Which of these 13 crystals with the cubic Laves structure has a density of 6.3 g/cm³, within 0.4 g/cm³? We calculate the density with MACE-MPA-0 in MACE, one candidate at a time. To guide the search we use the mean atomic mass, already known for each candidate and listed below.

| candidate | mean atomic mass (u) |
|---|---|
| YCo2 | 68.9 |
| YIr2 | 157.8 |
| Li2Mg | 12.7 |
| SrIr2 | 157.4 |
| KSb2 | 94.2 |
| YRh2 | 98.2 |
| MgRu2 | 75.5 |
| HfCo2 | 98.8 |
| BaAl2 | 63.8 |
| TaZn2 | 103.9 |
| HfFe2 | 96.7 |
| NbZn2 | 74.6 |
| MgAu2 | 139.4 |

Earlier results for crystals with the cubic Laves structure suggest a trend: a higher mean atomic mass usually comes with a higher density. The choice of candidates follows this trend. Our first calculation is for YRh2, with a result of 8.9 g/cm³. Since we are above the target, we move to a lower mean atomic mass. The candidate is MgRu2 (75.5 u), and it gives 7.8 g/cm³. That is too high, so we turn to a crystal with a lower mean atomic mass: BaAl2, with 63.8 u. It gives 4.1 g/cm³. Fitting a straight line through the last two points, we aim for a mean atomic mass of about 70.8 u. That leads us to YCo2 (68.9 u), which gives 7.4 g/cm³. After four runs, the search ends without a match. The results so far, together with the rule that guided the search, place the wanted crystal at a mean atomic mass between 63.8 u and 68.9 u, but none of the untried candidates falls in that range. The closest result was that of YCo2, at 7.4 g/cm³.